CdSe (wurtzite): adjusting share of Cd replaced by Nb to reach a given lattice parameter c

The task in this entry is to find the share of Cd replaced by Nb at which the lattice parameter c of CdSe (wurtzite) comes to 7.071 Å, with a tolerance of 0.005 Å. I use r2SCAN in VASP. Calculations can be done at 0, 5.56, 12.5 and 25 % and at no other settings.

The run at 0 % comes first and gives 7.084 Å. The first run used a setting at one end of the available range, and its result was too high. Only the settings on one side of it are left, so I run 12.5 % next. It gives 7.046 Å. The linear estimate through the last two points is 4.3 %. Taking the nearest available setting, 5.56 %, I obtain 7.071 Å. This is within the tolerance, so I stop here.